The task is to find, among 12 crystals that contain gallium, a crystal with a formation energy of −0.55 eV/atom, give or take 0.04 eV/atom. We compute the candidates one by one with HSE06 in VASP. For each candidate, the mean nearest-neighbour distance is known from earlier calculations:

| candidate | structure | mean nearest-neighbour distance (Å) |
|---|---|---|
| Ga2CuAgO4 | P-6m2 | 1.96 |
| GaAgHg2Se4 | I-42m | 2.52 |
| MgZnGaAgS4 | I-4 | 2.35 |
| GaInP2 | P3m1 | 2.41 |
| AlGaAg2Te4 | Pc | 2.68 |
| AlGa3In6P10 | C2 | 2.46 |
| ScGaN2 | R-3m | 2.17 |
| Mg2Al3GaO8 | R-3m | 1.93 |
| Al4GaSb2AsP2 | C2 | 2.46 |
| Zn2GaPN4 | I-4 | 1.78 |
| GaInAg2S4 | I-42m | 2.39 |
| Ga4SiGeSe2 | I-4 | 2.44 |

Earlier results show a trend for crystals that contain gallium. A larger mean nearest-neighbour distance usually comes with a higher formation energy. We choose candidates with this in mind.

We start with Mg2Al3GaO8, which gives −2.92 eV/atom. Below target. AlGaAg2Te4 has a larger mean nearest-neighbour distance, 2.68 Å, and gives −0.45 eV/atom. This is too high, so we pick a crystal with a smaller mean nearest-neighbour distance: AlGa3In6P10, at 2.46 Å. It gives −0.40 eV/atom. The result for AlGa3In6P10 moved away from the target, against the rule of thumb. So the mean nearest-neighbour distance is not all that counts. We continue. Since the result is too high, the next candidate has a smaller mean nearest-neighbour distance: GaInP2, at 2.41 Å, giving −0.37 eV/atom. For GaInP2, the value moved away from the target. The mean nearest-neighbour distance does not explain everything, so we keep searching. Since the result is too high, the next candidate has a smaller mean nearest-neighbour distance: GaInAg2S4, at 2.39 Å, giving −0.57 eV/atom. GaInAg2S4 gives −0.57 eV/atom, close enough to −0.55 eV/atom. Total: five runs.